**Finding the share of Mo replaced by Nb that gives Mo4Te3Se2S3 (Pm) a desired lattice parameter a**

For Mo4Te3Se2S3 (Pm), the share of Mo replaced by Nb is sought at which its lattice parameter a comes to 5.93 Å, within 0.01 Å, by means of PBE+D3(BJ) calculations performed with VASP 6.6.1. Calculations are available only at 0, 25, 50, 75 and 100 %, so the answer can be given only in terms of these settings.

The search begins at 25 %, where the calculation yields 5.78 Å. This is too low, and a single run does not show in which direction the setting should move, so a second run is made at 75 %, giving 5.92 Å. Since this agrees with the target of 5.93 Å within the tolerance, no further runs are needed.